### Finding the strain along [0001] under uniaxial stress that gives GeC (R-3m) a target elastic constant C33

We look for the strain along [0001] under uniaxial stress at which GeC (R-3m) has an elastic constant C33 of 358 GPa, within 5 GPa, using PBEsol calculations in Quantum ESPRESSO. Calculations are available only at the following settings: -1.2, 0, +1.2 and +2.4 %.

The first run, at +1.2 %, gives 390 GPa. The value is above the target, but the direction is not yet known, so we try +2.4 %. This gives 357 GPa. The search is complete, since the result now meets the target of 358 GPa within the tolerance. It used two runs. Interpolating between the runs puts the exact value of 358 GPa at about +2.36 %.